## Which biaxial strain in the plane normal to [110] gives LaN (rock salt) the wanted shortest interatomic distance

This entry records a search over biaxial strain in the plane normal to [110] for LaN (rock salt). The target is a shortest interatomic distance of 2.503 Å, within 0.006 Å, and each run is a PBEsol calculation in the unnamed plane-wave code. The available runs cover -4.69, -1.05, -0.3 and 0 % and nothing in between.

Starting at -1.05 %, I obtain 2.597 Å.

With the value too high, I used what is known from physics: stretching a crystal usually moves its atoms apart. That pointed me to -4.69 %, and the run gave 2.501 Å.

This lies close enough to the target of 2.503 Å, and I stopped after two runs.